Screening films with (100) faces for a target ionisation energy

Aim: find which of 16 films with (100) faces has an ionisation energy of 4.90 eV, within 0.10 eV. The ionisation energy is calculated with PBE in Quantum ESPRESSO, one candidate at a time. Table: band gap for each candidate, from earlier calculations.

| candidate | crystal structure | film | band gap (eV) |
|---|---|---|---|
| Si3Se2O4(100) | – | 8 Å, Se at the surface | 3.4 |
| LiAg3Cl4(100) | C2/m | 12.8 Å | 1.8 |
| Pb5Se4S(100) | Immm | 8.7 Å | 1.1 |
| Pb5Te2Se3(100) | C2/m | 6.5 Å | 0.4 |
| HfTiO4(100) | I-4m2 | 3.9 Å | 3.7 |
| SiGe2(100) | C2/m | 18.0 Å, H-capped | 0.7 |
| Al2GaInN4(100) | I-4 | 9.2 Å | 0.5 |
| SrZnPF(100) | P4/nmm | 6.1 Å | 0.8 |
| Hg5Te3Se2(100) | C2 | 15.4 Å | 0.4 |
| In5As2P3(100) | I-4m2 | 6.4 Å | 0.6 |
| Sn4PbSe5(100) | I4/mmm | 8.6 Å | 0.8 |
| Al3Ga2Sb4As(100) | Imm2 | 4.3 Å | 0.8 |
| Zn5TeSe4(100) | I-4m2 | 4.1 Å | 2.0 |
| MgPbO2(100) | P4/nmm | 9.6 Å | 1.4 |
| AlGaO3(100) | C2/m | 10.4 Å | 2.6 |
| ZrO2(100) | P4_2/nmc | 7.2 Å | 3.5 |

Among films with (100) faces, a larger band gap mostly goes with a higher ionisation energy, according to earlier results. We use this to choose the next candidate.

First candidate: SrZnPF(100). Its ionisation energy comes out at 3.82 eV. Below the target. Next candidate: LiAg3Cl4(100), with a larger band gap of 1.8 eV. Result: 6.09 eV. A straight line through the last two results puts the target at a band gap of about 1.3 eV. Of the candidates left, MgPbO2(100) comes nearest with 1.4 eV, and it gives 4.97 eV. The result is within the tolerance. This crystal is the answer. The search took three runs.